We ask at which shear strain between [001] and [110] the band gap of AlAs (zinc blende) reaches 2.29 eV, within 0.01 eV, and answer this with calculations using TASK in VASP 6.6.1. All calculations start from structures that r2SCAN had already relaxed. Runs are available at 0, +1.5, +3 and +4.5 % and at no other settings.

The first run, at 0 %, gives 2.46 eV.

With the first run at the edge of the range and its value too high, every remaining candidate lies on one side. The search turns to +3 % and obtains 2.29 eV.

With this result inside the tolerance, the search concludes.